We have 12 crystals of space group C2/m. We want one whose effective hole mass is 1.5 mₑ, give or take 0.1 mₑ. The effective hole mass comes from r2SCAN calculations in VASP, one crystal after another.

Each candidate's band gap has been calculated before. The values are listed below.

```
candidate,band gap (eV)
YSc2InN4,1.330
Mg3ZnW4N8,0.903
HfTiO4,3.664
Mg2TiGeO6,2.671
MgV2O6,2.882
WPb2O5,3.304
LaY5Nb2O14,3.391
HfSn3O8,2.700
LaY5Ta2O14,4.043
Y2Ge2O7,4.695
ScAlIn2N4,2.016
Si3CO8,3.503
```

Earlier results for crystals of space group C2/m show that a larger band gap mostly goes with a larger effective hole mass. This guides the choice.

The search begins with HfTiO4, which gives 3.3 mₑ. The result is above the target. Next: a crystal with a smaller band gap, namely ScAlIn2N4 (2.016 eV). Result: 0.5 mₑ. From a straight line through the two most recent points, a band gap of about 2.605 eV is expected to meet the target. Among those left, Mg2TiGeO6 (2.671 eV) is nearest, and its result is 1.0 mₑ. A straight line through the last two results puts the target at a band gap of about 3.326 eV. Of the remaining candidates, WPb2O5 comes nearest (3.304 eV). It gives 2.0 mₑ. A straight line through the last two results reaches the target at a band gap near 2.987 eV. The closest candidate still left is MgV2O6 (2.882 eV), which gives 3.7 mₑ. For MgV2O6, the value moved the wrong way. The band gap alone does not decide the result. We continue. Since the result is too high, we choose a crystal with a smaller band gap. This is HfSn3O8, at 2.700 eV. Its result is 1.6 mₑ. So this is the crystal we were looking for.